# Selection of a crystal by band gap from crystals that contain cadmium

Which of 8 crystals that contain cadmium has a band gap of 4.9 eV, within 0.1 eV, is determined with r2SCAN in VASP, the band gap being calculated for one candidate at a time. All calculations were performed on structures relaxed with PBEsol.

The mean atomic mass of each candidate is already known and is listed below.

```
candidate          mean atomic mass (u)
CdP2O6 (P-31m)                    30.04
Mg4ZnCdO6 (P-3m1)                 30.92
CrCd2Ge2 (Imm2)                   84.42
CdGeAsP (R3m)                     72.73
Mg3CdO4 (P3m1)                    31.17
V2CdO6 (C2/m)                     34.48
Mg2CdO3 (C2/m)                    34.84
MgZn2CdSe3S (Cm)                  67.06
```

Among crystals that contain cadmium, a smaller band gap is mostly seen where the mean atomic mass is higher, according to earlier results. This guides the selection. Mg4ZnCdO6 is calculated first and yields 2.8 eV. The result falls short of the target, and a candidate with a lower mean atomic mass is therefore chosen, namely CdP2O6 (30.04 u). It yields 4.9 eV. The target is met by this crystal, so no further candidates are examined.